### Setting the volume per atom of Al2O3 (R-3c) through the biaxial strain in the (0001) plane

This section determines, by calculation with PBEsol in GPAW 26.7.0, the biaxial strain in the (0001) plane that gives Al2O3 (R-3c) a volume per atom of 8.800 Å³ to within 0.020 Å³. At settings other than -0.75, 0, +0.75 and +1.5 %, no runs could be done.

The search begins at +1.5 %, where the result is 8.846 Å³. It is known that stretching a crystal usually gives it more volume. With the current value too high, the search therefore moves to 0 %, where the result is 8.654 Å³. Between 0 % and +1.5 % the result passes the target. A run at the intermediate setting +0.75 % gives 8.750 Å³. The search ends without a setting that satisfies the tolerance. The results for +0.75 % and +1.5 %, which are neighbours in the available range, enclose the target of 8.800 Å³. The closer one belongs to +1.5 % and equals 8.846 Å³. The linear estimate for the target is +1.14 %.

The runs described above are listed below in the order in which they were carried out.

```
strain (%)  volume per atom (Å³)
1.5                        8.846
0                          8.654
0.75                       8.750
```